Screening crystals of space group R3m for a target elastic constant C11

Target: an elastic constant C11 of 205.49 GPa, within 10.00 GPa. Candidates: 13 crystals of space group R3m. Method: SevenNet-l3i5 in SevenNet 0.13.0, one candidate at a time.

Earlier calculations provide the mean nearest-neighbour distance for all candidates, as listed here.

| candidate | mean nearest-neighbour distance (Å) |
|---|---|
| GaIn4As5 | 2.623 |
| Ti2NbCr2N5 | 2.088 |
| Y2ScAl2N5 | 2.032 |
| Sn4TeS7 | 2.634 |
| Co2Ni2RuSi10 | 2.315 |
| Ga3In2N5 | 2.016 |
| NbSi7C8 | 1.910 |
| Mg2Zn2CdO5 | 2.012 |
| Ga7As5N2 | 2.252 |
| Zn3Cd2Se2S3 | 2.438 |
| In7As3P4 | 2.601 |
| Al8Sb3AsP4 | 2.455 |
| ZnHgTeSe | 2.594 |

In earlier results for crystals of space group R3m, the mean nearest-neighbour distance and the elastic constant C11 mostly move in opposite directions. A larger mean nearest-neighbour distance points to a lower elastic constant C11. This guides the search.

Candidate 1 is Zn3Cd2Se2S3, with a result of 81.09 GPa.

Too low. We pick a candidate with a smaller mean nearest-neighbour distance, Ti2NbCr2N5 (2.088 Å). The result is 388.27 GPa.

A linear estimate from the last two results gives a mean nearest-neighbour distance of about 2.296 Å. The closest remaining candidate is Co2Ni2RuSi10, at 2.315 Å. The result is 203.92 GPa.

This is the one that was looked for. The search stops after three runs.